### Screening crystals of three elements for a target band gap

The aim is to find which of 12 crystals of three elements has a band gap of 1.1 eV, within 0.1 eV. The band gap is calculated for one candidate at a time with LDA in GPAW 26.7.0. Geometries come from a prior relaxation with r2SCAN.

For each candidate, the mean atomic mass is available in advance:

| candidate | structure | mean atomic mass (u) |
|---|---|---|
| In2AsP | Pmn2_1 | 84 |
| Sc2Ti2O7 | Fd-3m | 27 |
| La2Sn2O7 | Fd-3m | 57 |
| NaHS | P2_1/m | 19 |
| Pb2TeSe | Pm | 155 |
| Al5Ga3As8 | P1 | 59 |
| FePO4 | Cmcm | 25 |
| Ta3MoSi2 | Fmm2 | 116 |
| MgCdSe2 | R3m | 74 |
| AlGeP | P3m1 | 44 |
| Si2GeO6 | C2 | 25 |
| Mg3ZnTe4 | Cmmm | 81 |

The candidates are crystals of three elements. For such crystals of three elements, earlier results link a higher mean atomic mass with a smaller band gap in most cases. The choice relies on this link.

Starting with Si2GeO6, the result is 4.7 eV.

The value exceeds the target, so the search moves to a higher mean atomic mass. Ta3MoSi2, at 116 u, gives 0.0 eV.

Joining the two most recent results by a straight line indicates a mean atomic mass of about 95 u. Among those left, In2AsP (84 u) lies nearest and gives 0.0 eV.

Below target. Next is La2Sn2O7, chosen for its lower mean atomic mass (57 u), with the result 2.8 eV.

Fitting a straight line to the last two points gives a target mean atomic mass near 73 u. MgCdSe2, with 74 u, is the nearest candidate left and gives 1.1 eV.

The result matches the target of 1.1 eV within the tolerance, so this crystal is the one sought.